You vary the pressure for Ga2O3 (C2/m) until its density comes to 6.39 g/cm³ within 0.04 g/cm³. The calculations run in the unnamed code with r2SCAN. Only the settings 0, 9, 15 and 22.5 GPa are available for runs.

A first calculation at 0 GPa gives 5.93 g/cm³.

The current value is too low. From physics we know that pressure raises the density, so 9 GPa is the sensible next choice. It yields 6.21 g/cm³.

Drawing a straight line through the last two results puts the target near 14.8 GPa. The run at 15 GPa, the nearest setting, gives 6.38 g/cm³.

With this result the search is complete.